At which biaxial strain in the (100) plane does Si5SnC6 (C2) have a density of 3.857 g/cm³? We accept a deviation of 0.009 g/cm³. The calculations use GFN1-xTB in tblite 0.8.0. The available settings are 0, +0.8, +1.6 and +2.4 %. No other values can be used.

At 0 %, the first run gives 3.972 g/cm³. The current value is too high. Because stretching a crystal usually lowers its density, the next setting is +1.6 %. This run gives 3.878 g/cm³. The last step went the right way, but not far enough. We go further, to +2.4 %. This gives 3.832 g/cm³. No setting meets the tolerance. The neighbouring settings +1.6 % and +2.4 % give results on either side of 3.857 g/cm³. The better of the two is +1.6 %, at 3.878 g/cm³. Linear interpolation puts the target near +1.97 %.